For Ba2TiPbO6 (Fm-3m), the biaxial strain in the (001) plane yielding a mean nearest-neighbour distance of 2.177 Å to within 0.001 Å is sought. PBEsol calculations with VASP are used for this purpose. The accessible settings were limited to 0, +1, +2 and +3 %, and no intermediate values were considered.

The search is started at 0 %, where 2.170 Å is obtained. Because stretching a crystal usually moves its atoms apart and the current value was too low, +1 % was chosen for the next run, giving 2.173 Å.

A straight line through the last two runs reaches the target at about +2.3 %. The nearest available setting, +2 %, gives 2.177 Å. The tolerance is therefore satisfied, and the search was completed after three runs.